**Picking out a crystal of wanted maximum zone-centre phonon frequency without LO shift from crystals of space group R-3m**

Which of 11 crystals of space group R-3m has a maximum zone-centre phonon frequency without LO shift of 344.5 cm⁻¹, within 20.0 cm⁻¹? We calculate the maximum zone-centre phonon frequency without LO shift one candidate at a time with PBEsol in GPAW.

From earlier calculations, the volume per atom of every candidate is already known:

| candidate | volume per atom (Å³) |
|---|---|
| Ba2PBr | 36.209 |
| ScInN2 | 11.812 |
| RbIF2 | 24.385 |
| TlBiTe2 | 33.491 |
| ScNbC2 | 11.438 |
| KLuF4 | 15.236 |
| InCuO2 | 13.646 |
| Pd5Pt3 | 14.727 |
| KIF2 | 23.396 |
| Sn2TeSe | 28.461 |
| NaIF2 | 22.404 |

The choice is guided by earlier results for crystals of space group R-3m: where the volume per atom is larger, the maximum zone-centre phonon frequency without LO shift is mostly lower. A first run on KIF2 yields 452.7 cm⁻¹. Above target, so we choose a larger volume per atom. Sn2TeSe (28.461 Å³) gives 128.4 cm⁻¹. A linear estimate based on the last two results gives a volume per atom of about 25.086 Å³. Of the remaining crystals, RbIF2 is closest at 24.385 Å³, and its result is 444.7 cm⁻¹. The search ends without a match. Going by the results so far and the rule that guided the search, the wanted crystal should have a volume per atom between 24.385 Å³ and 28.461 Å³, but none of the untried candidates falls in that range. The closest result came from RbIF2, at 444.7 cm⁻¹.